Here we're looking for the pressure that gives CaZn2O3 (P3m1) a density of 4.729 g/cm³, within 0.020 g/cm³. The calculations are done with PET-OMat-S in UPET. We can only run it at 0, 3, 6 and 12 GPa, so those are the settings to pick from.

We start at 0 GPa and get 4.287 g/cm³.

We know that pressure raises the density. With the current value too low, the sensible next step is 6 GPa, and that gives 4.521 g/cm³.

The linear estimate from the last two runs puts the target at about 11.3 GPa. At 12 GPa, the nearest option, we get 4.722 g/cm³.

That's within the tolerance of the target, so we can stop here.

All the runs we just went through are collected below, in the order they were made.

```
pressure (GPa)  density (g/cm³)
0                         4.287
6                         4.521
12                        4.722
```